The question is at which biaxial strain in the (110) plane the volume per atom of TlClO4 (F-43m) reaches 19.904 Å³, within 0.020 Å³. We answer it with PBE calculations in Quantum ESPRESSO. For this question, only the settings 0, +0.75, +1.5 and +2.25 % are open to us in the runs.

Run 1 is made at 0 %. Result: 19.765 Å³. Known from physics: stretching a crystal usually gives it more volume. With the current value too low, the search moves to +0.75 % and obtains 19.906 Å³. The target is reached within the tolerance after two runs, and the search is complete. An interpolation between the runs places the exact value of 19.904 Å³ at about +0.739 %.